# Adjusting thickness of a film with (100) faces to reach a set electron affinity for Mg3Zn2O5 (C2/m)

Calculations with PBE in SIESTA 5.4.2 serve to determine the thickness of a film with (100) faces at which Mg3Zn2O5 (C2/m) reaches an electron affinity of 3.645 eV, within 0.008 eV. All calculations start from structures relaxed with LDA. The accessible settings are limited to 4.3, 8.6, 12.8 and 17.1 Å, and no intermediate values can be run.

At 8.6 Å, the first run gives 3.783 eV.
Too high so far. With only one run the direction is unknown, so 12.8 Å is tried next and gives 3.667 eV.
Since the last step was too small, the next run goes further, to 17.1 Å, and gives 3.642 eV.
This is within the tolerance of the target, and the search ends.